We look for the pressure that brings the minimum direct gap of AlB6N7 (Fmm2) to 4.085 eV, within 0.010 eV, using r2SCAN+D3(BJ) calculations in VASP 6.6.1. Only the settings 0, 1, 2 and 4 GPa are available for runs.

Starting at 1 GPa, the result is 4.149 eV. Since the value is too high and the direction is not yet known, the next run is at 4 GPa. It gives 3.971 eV. The last two runs give a linear estimate of about 2.1 GPa. At 2 GPa, the nearest available setting, the result is 4.078 eV. This matches the target of 4.085 eV within the tolerance, so the search ends after three runs.